The target is a volume per atom of 12.732 Å³ for Al6Co2Ni3Cu (Pmm2), with a tolerance of 0.070 Å³. The setting varied is share of Ni replaced by Pt, and each point is calculated with PBEsol in VASP 6.6.1. Runs are restricted to 0, 33.3, 66.7 and 100 %, with no intermediate settings possible.

We start at 33.3 % and obtain 12.246 Å³. With the value too low and only one point so far, the next calculation is placed at 66.7 %, which yields 12.697 Å³. With the result this close to 12.732 Å³, within the tolerance, no further runs are needed. The search took two runs.